Using PBEsol in VASP, we look for the biaxial strain in the (001) plane that brings the volume per atom of In5As4P (I-4) to 28.100 Å³, within 0.050 Å³. Only the settings -2, -1, 0, +1 and +2 % are available for runs.

A first calculation at 0 % yields 27.654 Å³. As stretching a crystal usually gives it more volume, and the result so far is too low, +1 % is tried next. It yields 27.880 Å³.

Drawing a straight line through the last two results puts the target at roughly +2.0 %. We therefore run at +2 %, the closest setting available, and get 28.105 Å³. That is within the tolerance, and the search is complete.